Target: a density of 2.13 g/cm³ for MgS (P6_3mc), within 0.01 g/cm³. Setting: pressure. Method: PBE in SIESTA 5.4.2. Calculations are available only at 0, 1.5, 3, 4.5 and 6 GPa.

The first run, at 0 GPa, gives 1.98 g/cm³. So far the value is too low. The next setting is 3 GPa, chosen because pressure raises the density. It gives 2.08 g/cm³. A straight line through the last two points meets the target near 4.5 GPa. We take 4.5 GPa, the nearest setting, which gives 2.13 g/cm³. The result lies within the tolerance. The search ends after three runs.